**Selection of crystals that contain potassium by volume per atom**

For 9 crystals that contain potassium, the volume per atom is not yet known. The crystal that reaches 41.536 Å³, within 0.800 Å³, is located by calculating the candidates successively with PBE in the unnamed code. Known in advance for all candidates is the mean atomic mass, as listed here:

| candidate | mean atomic mass (u) |
|---|---|
| KYS2 (R-3m) | 48 |
| KSbSe2 (P2/c) | 80 |
| K2ZnSiSe4 (I-4) | 61 |
| K2Ag2GeSe4 (Fddd) | 76 |
| K2AgF4 (C2/m) | 37 |
| KScTi2O6 (Fm-3m) | 28 |
| Cs9K3In2As6 (Pm) | 100 |
| KYAl2Au2 (Cm) | 96 |
| K4ZnAs2 (R-3m) | 53 |

Within crystals that contain potassium, earlier calculations show that a larger volume per atom mostly accompanies a higher mean atomic mass. Candidates are chosen with this in mind.

The first calculation concerns K2ZnSiSe4, and the result is 29.161 Å³.

A higher mean atomic mass is called for, as the last value was too low. For KYAl2Au2, with a mean atomic mass of 96 u, the calculation gives 22.960 Å³.

The result for KYAl2Au2 moved away from the target, contrary to the rule of thumb. The mean atomic mass is therefore not the only factor, and the search continues. Being too low, this result points to a crystal with a higher mean atomic mass. The choice falls on Cs9K3In2As6 (100 u), which yields 41.782 Å³.

With 41.782 Å³, Cs9K3In2As6 reaches the target after three runs.